### Finding the thickness of a film with (110) faces that gives YScN2 (P4/mmm) a set electron affinity

We calculate the electron affinity of YScN2 (P4/mmm) with PBE in VASP at several values of the thickness of a film with (110) faces until it equals 3.015 eV within 0.010 eV. The search is restricted to the settings 4.7, 7.1, 9.5 and 11.8 Å.

A first run at 7.1 Å yields 2.978 eV.
Too low, so a probe at 9.5 Å follows and gives 3.014 eV.
This lies within the tolerance. Done after two runs.